### Dependence of the density of LuYSe2F2 (R-3m) on biaxial strain in the (0001) plane

The biaxial strain in the (0001) plane required for the density of LuYSe2F2 (R-3m) to reach 6.32 g/cm³, within a tolerance of 0.02 g/cm³, is located by a series of PBEsol runs in SIESTA. The accessible settings were limited to -1.6, -0.8, 0, +0.8 and +1.6 %, and no intermediate values were considered.

A value of 6.24 g/cm³ results from the initial calculation at +0.8 %. −0.8 % was tried next, because the value so far was too low and stretching a crystal usually lowers its density. It gave 6.40 g/cm³.

Linear estimation based on the last two runs gives a setting of about 0.00 %. The run at 0 %, the closest available, results in 6.32 g/cm³. The target of 6.32 g/cm³ is thus met within the tolerance, and no further runs were required.